Which of 12 crystals of the Cu3Au type has a transverse speed of sound of 2.651 km/s, to within 0.090 km/s? Calculations with MACE-MPA-0 in MACE, one candidate at a time, answer this.

Earlier calculations give the following volumes per atom for the candidates.

<table>
<tr><th>candidate</th><th>volume per atom (Å³)</th></tr>
<tr><td>La3Mg</td><td>34.0</td></tr>
<tr><td>InPt3</td><td>16.7</td></tr>
<tr><td>ScIn3</td><td>23.3</td></tr>
<tr><td>LuTl3</td><td>26.4</td></tr>
<tr><td>Ti3Zn</td><td>16.2</td></tr>
<tr><td>AgPb3</td><td>28.3</td></tr>
<tr><td>VRu3</td><td>13.8</td></tr>
<tr><td>LuIn3</td><td>24.3</td></tr>
<tr><td>NbRh3</td><td>15.0</td></tr>
<tr><td>PtRu3</td><td>14.2</td></tr>
<tr><td>Ti3Ag</td><td>17.1</td></tr>
<tr><td>NiTc3</td><td>13.5</td></tr>
</table>

The choice is guided by earlier results for crystals of the Cu3Au type, in which candidates with a larger volume per atom mostly have a lower transverse speed of sound.

The search begins with LuTl3, giving 1.165 km/s.

Too low, then, so we look for a smaller volume per atom and pick Ti3Zn (16.2 Å³). The result is 2.634 km/s.

This is the crystal we were looking for, so the search ends here.